At which biaxial strain in the (0001) plane does Nb2AsC (P6_3/mmc) have a density of 7.951 g/cm³, within 0.010 g/cm³? To find out, we run r2SCAN calculations in VASP at several settings. Calculations are available only at -1.5, -0.75, 0, +0.75 and +1.5 %, so the answer has to be chosen from among these settings.

A first calculation at 0 % yields 7.879 g/cm³. As the value we have is too low, we use the fact that stretching a crystal usually lowers its density to decide where to go next. This points to -1.5 %, for which the calculation gives 8.012 g/cm³. A linear estimate based on the last two runs gives about -0.81 %. The nearest possible setting, -0.75 %, yields 7.948 g/cm³. This meets the target of 7.951 g/cm³: at -0.75 % the result is 7.948 g/cm³, after three runs in all.